The aim is to find the thickness of a film with (111) faces at which Fe (bcc) has a work function of 4.136 eV, to within 0.006 eV. Calculations were carried out with PBEsol in VASP 6.6.1. Only the following settings can be computed: 4, 4.8, 5.6 and 6.4 Å.

The value obtained at 4 Å, the starting point, is 4.021 eV.

With the first run at the outermost setting and its value too low, only settings on the opposite side are left to consider. The next run, at 5.6 Å, gives 4.107 eV.

Continuing beyond the last setting to 6.4 Å gives 4.137 eV, as the previous step had not gone far enough.

This agrees with the target of 4.136 eV within the tolerance, and the search ends after three runs.